Finding the strain along [111] under uniaxial stress that gives CeO2 (fluorite) a wanted transverse strain

The task: find the strain along [111] under uniaxial stress at which CeO2 (fluorite) has a transverse strain of -0.668 %, to within 0.070 %. Each run is a PBEsol calculation in VASP. Only the settings -2, -1, +1 and +2 % are available for runs.

Start with -2 %: the result is 0.753 %.

Because a crystal that is stretched in one direction usually shrinks across it, a value that is too high points to -1 %. That run gives 0.368 %.

A straight line through the last two runs reaches the target at about +1.7 %. The nearest available setting is +2 %, which gives -0.683 %.

That is close enough to -0.668 %, so we stop.